## Selection of a crystal with a chosen band gap from crystals of two elements

This search runs through 10 crystals of two elements to find a band gap of 3.22 eV, allowing 0.20 eV. Calculations with EV93 in VASP 6.6.1 are done for one crystal at a time. The crystal structures were relaxed beforehand with HSE06+D3. Known values of mean atomic mass for the candidates are listed below.

| candidate | structure | mean atomic mass (u) |
|---|---|---|
| CO2 | P4_2/mnm | 14.67 |
| CO2 | Pbcn | 14.67 |
| SO2 | Aea2 | 21.35 |
| CS2 | Pbcn | 25.38 |
| Sb2Se3 | Pnma | 96.09 |
| CO2 | Pa-3 | 14.67 |
| CO2 | rutile | 14.67 |
| HfSe2 | CdI2 type | 112.14 |
| HgO | Pnma | 108.29 |
| CO2 | Cmce | 14.67 |

For crystals of two elements, earlier results indicate that the band gap is mostly smaller where the mean atomic mass is higher. This serves as a guide.

For the first candidate, CO2 (Cmce), the calculated band gap is 6.98 eV.

This is too high, so a crystal with a higher mean atomic mass is next: HgO, with 108.29 u. It gives 1.55 eV.

Since the value is too low, the search moves to a lower mean atomic mass. CS2, with 25.38 u, gives 3.23 eV.

The target was 3.22 eV. This crystal meets it within the tolerance, so the search stops here.